## Finding the biaxial strain in the (001) plane that gives SiSn (Imm2) a target volume per atom

Calculations with PBEsol, done in Quantum ESPRESSO 7.5, are used to find the biaxial strain in the (001) plane at which the volume per atom of SiSn (Imm2) comes to 26.37 Å³, within a tolerance of 0.05 Å³. For reference, the available settings are -1.2, 0, +1.2 and +2.4 %, and no others.

Starting at 0 %, the calculation gives 26.72 Å³. It is known that stretching a crystal usually gives it more volume. With the current value too high, the next setting to try is -1.2 %, which yields 26.35 Å³. The value is now close enough to 26.37 Å³, and the search ends after two runs. An interpolation between the runs places an exact value of 26.37 Å³ at roughly -1.14 %.